## Crystals of three elements: selecting by effective hole mass

Target: an effective hole mass of 0.358 mₑ, within 0.040 mₑ. Candidates: 11 crystals of three elements. Method: PBEsol in GPAW, one calculation at a time.

Each candidate has a known band gap from earlier work. The values are these:

| candidate | structure | band gap (eV) |
|---|---|---|
| AlB2As3 | Imm2 | 0.34 |
| Zn4HgTe5 | I-4 | 0.83 |
| Al5SbAs4 | Imm2 | 0.85 |
| ScAlO3 | Imma | 3.49 |
| Si5SnC6 | P31m | 2.30 |
| Al5AsP4 | Imm2 | 1.29 |
| Al3BiO6 | R3 | 2.61 |
| Al4Sb3As | P-43m | 0.75 |
| NaGaSe2 | I4/mcm | 1.54 |
| Zn3CdS4 | Amm2 | 1.76 |
| HfTiS4 | I4_1/amd | 1.09 |

Among crystals of three elements, earlier results link the two properties. When the band gap is larger, the effective hole mass is mostly larger. The choice follows this. The search begins with Al4Sb3As, whose effective hole mass is 0.178 mₑ. The value falls short. The choice moves to a larger band gap: HfTiS4, at 1.09 eV. It gives 0.868 mₑ. Since the result is too high, the next candidate has a smaller band gap. This is Zn4HgTe5, with 0.83 eV. Its result: 0.146 mₑ. Linear estimate from the last two results: a band gap of about 0.91 eV. The nearest remaining candidate is Al5SbAs4 (0.85 eV). Result: 0.337 mₑ. That is close enough to 0.358 mₑ. This crystal is the answer.